Screening crystals that contain yttrium by density of states near the Fermi level

Among 11 crystals that contain yttrium, we seek one whose density of states near the Fermi level is 0.360 states/eV per atom, to within 0.030 states/eV per atom. Runs in the unnamed plane-wave code with r2SCAN give the density of states near the Fermi level candidate by candidate. Earlier calculations give the volume per atom of each candidate:

```
candidate   structure  volume per atom (Å³)
Y6O             P-31m                 27.88
YAuSn          P6_3mc                 23.54
YInP2          P4/mmm                 22.28
Y3Mg3Ag2Hg       Amm2                 23.64
Y3Sb2S          P-3m1                 26.85
YAu2           I4/mmm                 20.87
Y6Al2N          Fm-3m                 24.60
YGe3             Cmcm                 20.68
CaYMg4          F-43m                 26.95
YH2          fluorite                 11.73
YInCu2        Heusler                 17.94
```

Earlier results on crystals that contain yttrium guide the selection. Where the volume per atom is larger, the density of states near the Fermi level is mostly higher as well.

The first calculation treats Y6O and yields 1.380 states/eV per atom. The value is too high. Next comes YInCu2, with a smaller volume per atom of 17.94 Å³, and it gives 0.319 states/eV per atom. The result falls short of the target. We move to a larger volume per atom and pick YGe3 (20.68 Å³), which gives 0.292 states/eV per atom. Contrary to the guide, the result for YGe3 drifts from the target. The volume per atom is only part of the picture. Since the value is too low, we choose YAu2, whose volume per atom is larger at 20.87 Å³. Its result is 0.347 states/eV per atom. This crystal meets the target of 0.360 states/eV per atom. The search ends after four runs.